**Setting the mean nearest-neighbour distance of CaCu2S2 (P-3m1) through the thickness of a film with (11-20) faces**

The mean nearest-neighbour distance of CaCu2S2 (P-3m1) is to be brought to 2.3704 Å, within 0.0040 Å. The required thickness of a film with (11-20) faces is found by runs with r2SCAN, done in the unnamed code. Calculations can be carried out at 3.8, 7.7, 11.5 and 15.4 Å, and at no other settings.

The search is started at 3.8 Å. The result is 2.3232 Å. Too low a value was returned by the first run. That run had been made at an extreme setting. For this reason the remaining candidates all lie on one side, and 11.5 Å is taken next. The result is 2.3948 Å. One result at 3.8 Å and one at 11.5 Å enclose the target. So the next run is made at 7.7 Å, giving 2.3693 Å. This lies within the tolerance of the target. The search is finished after three runs.